Finding the biaxial strain in the (11-20) plane at which ZrHfC2 (R-3m) has a given density

Find the biaxial strain in the (11-20) plane for which the density of ZrHfC2 (R-3m) equals 9.443 g/cm³, within 0.020 g/cm³. The calculations use PBEsol and run in VASP. Calculations are available only at 0, +0.8, +1.6 and +2.4 %.

At 0 %, the first calculation gives 9.776 g/cm³.

The value so far is too high. We know that stretching a crystal usually lowers its density. So the next setting is +1.6 %, on the side this points to. It gives 9.547 g/cm³.

A linear estimate from the last two runs gives about +2.33 %. The nearest available setting is +2.4 %. There we get 9.436 g/cm³.

This meets the target of 9.443 g/cm³ within the tolerance. The search took three runs.